# Selecting from single layers that contain selenium by electron affinity

The question here is which of 10 single layers that contain selenium has an electron affinity of 5.2 eV, within 0.1 eV. The electron affinity was calculated with optB86b-vdW in VASP, for one candidate at a time. All structures were taken from an earlier relaxation with PBE+D3(BJ).

Below, the candidates are listed together with their band gap from earlier calculations.

| candidate | band gap (eV) |
|---|---|
| MoSe2 | 1.56 |
| WMoSe4 | 1.52 |
| GeSn3Se8 | 0.40 |
| HfSe2 | 0.87 |
| MoSeS | 1.68 |
| WSeS | 1.79 |
| ZrHfSe2S2 | 0.45 |
| Zr2Se3S | 0.41 |
| GaSe | 1.98 |
| BiSbSe3 | 0.71 |

For single layers that contain selenium, earlier results indicate that the electron affinity is mostly smaller where the band gap is larger. The choice of candidates follows this trend.

1. A first calculation for Zr2Se3S gives 5.4 eV.
2. Too high a value calls for a larger band gap. The next candidate is ZrHfSe2S2, at 0.45 eV, and it gives 5.4 eV.
3. This is above the target, so we turned to BiSbSe3, whose band gap of 0.71 eV is larger. Its result is 5.1 eV.

This crystal satisfies the target of 5.2 eV, which ends the search.